At which biaxial strain in its plane does the mean nearest-neighbour distance of FeCoO4 (single layer) reach 1.8659 Å, within 0.0008 Å? This is answered here by calculations with PBEsol in Quantum ESPRESSO. The runs were limited to 0, +1, +2 and +3 %, and any answer has to be chosen from among these settings.

A first calculation at 0 % yields 1.8556 Å. Because stretching a crystal usually moves its atoms apart, a result that is too low tells us which side to search on. The next run uses +2 % and gives 1.8659 Å. This meets the target within the tolerance, and the search stops after two runs.